Adjusting number of layers to reach a target effective hole mass in Ga2TeSe (P6_3mc)

Calculations at the revTPSS level in VASP are used here to find at which number of layers the effective hole mass of Ga2TeSe (P6_3mc) equals 1.73 mₑ, within 0.10 mₑ. All structures come from an earlier relaxation with r2SCAN+D3(BJ). The available settings are 1, 2, 3 and 4 layers, and runs at settings in between are not possible.

Starting at 1 layer, the calculation gives 0.19 mₑ. Too low at the extreme setting means the remaining settings are all on one side. The next run uses 2 layers and returns 0.20 mₑ. Not far enough yet. Continuing in the same direction to 3 layers gives 1.74 mₑ. Being within the tolerance, this result concludes the search.